**A crystal with a chosen substitution energy among bismuth-doped crystals**

I ask which of 12 bismuth-doped crystals has a substitution energy of 1.23 eV, within 0.10 eV, and calculate the substitution energy for one candidate at a time with PBE in the unnamed plane-wave code. The following table collects the distances to the site's neighbours of the candidates, taken from earlier calculations.

| candidate | crystal structure | defect | mean distance to neighbours (Å) |
|---|---|---|---|
| MnZn2Te3 | Imm2 | Bi-doped, cell of 36 atoms | 2.748 |
| ZnSnAs2 | P-4m2 | Bi-doped, cell of 32 atoms | 2.858 |
| Si5Ge3Sn6 | Cm | Bi-doped, cell of 28 atoms | 2.916 |
| SrSnB2O6 | R-3 | Bi-doped, cell of 40 atoms | 2.258 |
| MgTiSnTe4 | – | Bi-doped, sheet, cell of 28 atoms | 2.993 |
| Mg2As2O7 | C2/m | Bi-doped, cell of 33 atoms | 2.010 |
| ZnS | R3m | Bi-doped, cell of 40 atoms | 2.621 |
| VSi2 | P6_422 | Bi-doped, cell of 27 atoms | 2.733 |
| MnAl2O4 | spinel | Bi-doped, cell of 56 atoms | 2.211 |
| HgS | P3_221 | Bi-doped, cell of 24 atoms | 2.772 |
| Ta2PdSe3S3 | – | Bi-doped, sheet, cell of 27 atoms | 2.925 |
| SiGe4Sn3 | Cm | Bi-doped, cell of 32 atoms | 2.826 |

I choose candidates with the help of earlier results for bismuth-doped crystals: in these, the distance to the site's neighbours and the substitution energy mostly move in opposite directions, so a larger distance to the site's neighbours points to a lower substitution energy.

Bi-doped MnZn2Te3 comes first and gives 1.93 eV.

Too high. I therefore pick Bi-doped Si5Ge3Sn6, whose distance to the site's neighbours is larger at 2.916 Å, and obtain 0.54 eV.

Drawing a straight line through the two latest results, I expect the target at a distance to the site's neighbours of roughly 2.833 Å. Among those left, Bi-doped SiGe4Sn3, at 2.826 Å, is nearest, and I obtain 0.53 eV.

This goes against the rule: Bi-doped SiGe4Sn3 lies further from the target than before. So distance to the site's neighbours alone does not settle the matter, and I continue. To bring the value up I take Bi-doped HgS, whose distance to the site's neighbours of 2.772 Å is smaller. It yields 1.26 eV.

This crystal meets the target of 1.23 eV, so the search ends here.